Below, the biaxial strain in the (0001) plane is varied for Li2ZnAg4Pb (R-3m) until its volume per atom lies within 0.02 Å³ of 17.57 Å³. The calculations were done in VASP 6.6.1 with PBE. Results can be looked up for the settings -3.6, -2.4, -1.2 and 0 %, but not for any intermediate setting.

The first run, at 0 %, gives 18.01 Å³.

We know that stretching a crystal usually gives it more volume. With the value too high, the next run uses -2.4 % and gives 17.57 Å³.

This is within the tolerance, so the search stops here.